This search goes through 14 crystals that contain cadmium looking for a mean nearest-neighbour distance of 2.662 Å, within 0.004 Å. We run bond-order in LAMMPS 22 Jul 2025 on one candidate at a time. For guidance we have the mean atomic mass of all candidates, as follows:

| candidate | structure | mean atomic mass (u) |
|---|---|---|
| Cd2TeSe | P3m1 | 108 |
| ZnCd7Te8 | P3m1 | 117 |
| Cd4Te3Se | P6_3mc | 114 |
| Cd4Te3Se | R3m | 114 |
| Cd4TeSe3 | P-43m | 102 |
| Cd3Te2Se | Imm2 | 112 |
| Cd2TeSe | F-43m | 108 |
| ZnCd2Te3 | Imm2 | 112 |
| Cd4TeSe3 | P6_3mc | 102 |
| Zn2CdTe3 | C222_1 | 104 |
| Cd6TeSe5 | R3 | 100 |
| ZnCdTe2 | I-42d | 108 |
| Zn4CdTe5 | I-4m2 | 101 |
| Zn3CdTe4 | P3m1 | 102 |

For crystals that contain cadmium, past results suggest that a larger mean nearest-neighbour distance usually comes with a higher mean atomic mass. We pick candidates with that in mind.

1. Starting with Cd4TeSe3 (P-43m), we get a mean nearest-neighbour distance of 2.647 Å.
2. That is too low, so we moved to a crystal with a higher mean atomic mass: Zn2CdTe3, at 104 u. It gives 2.650 Å.
3. To bring the value up to the target, we chose a crystal with a higher mean atomic mass, namely Cd2TeSe (P3m1) at 108 u. The result is 2.663 Å.

With that, we have found the crystal we wanted, and no further candidates need checking.